### Reaching a target ionisation energy for GaInSb2 (P3m1) by adjusting the thickness of a film with (11-20) faces

Here is our question. At which thickness of a film with (11-20) faces does the ionisation energy of GaInSb2 (P3m1) reach 4.92 eV, within 0.02 eV? We answer it with PBEsol calculations in VASP 6.6.1. Keep in mind that only a few settings are available. They are 4.4, 6.7, 8.9 and 11.1 Å.

Our starting point is 8.9 Å. There the calculation gives 4.78 eV.

This value is too low. One run does not tell us which way to go. So we make a second run at 4.4 Å, which gives 5.07 eV.

One result is above the target and one is below. They come from 4.4 Å and 8.9 Å. So we run at 6.7 Å, between them, and obtain 4.92 eV.

We are done. The run at 6.7 Å gives 4.92 eV, close enough to 4.92 eV. In total we needed three runs.